Matching a required heat capacity at 300 K within crystals that contain silver

The task is to find, among 11 crystals that contain silver, one whose heat capacity at 300 K equals 23.2 J/(K·mol of atoms) within 0.1 J/(K·mol of atoms). Each candidate is calculated in turn with VASP 6.6.1 at the PBEsol level. Each candidate is listed with its mean atomic mass, which is known beforehand.

| candidate | mean atomic mass (u) |
|---|---|
| LaAgPb2 (P4/nmm) | 165 |
| MgAgPdSn (F-43m) | 89 |
| Mg4Ag3AuSb4 (P-43m) | 92 |
| Cs2InAgBr6 (Fm-3m) | 97 |
| CuAgI2 (P-4m2) | 106 |
| AlAgSe2 (I-42d) | 73 |
| AgIr3 (Cu3Au type) | 171 |
| YInAg2 (Heusler) | 105 |
| TaCo2Ag (P4/mmm) | 102 |
| Ag3Pd (Cu3Au type) | 108 |
| Cu3AgI4 (P-43m) | 101 |

In earlier results for crystals that contain silver, the mean atomic mass and the heat capacity at 300 K mostly rise together: a higher mean atomic mass is accompanied by a higher heat capacity at 300 K. The choice of candidates follows this trend. The first candidate is YInAg2, and its heat capacity at 300 K comes out as 25.4 J/(K·mol of atoms). Since the result is too high, a lower mean atomic mass is required. The candidate AlAgSe2 (73 u) gives 23.2 J/(K·mol of atoms). This is the crystal that was sought, and the search ends after two runs.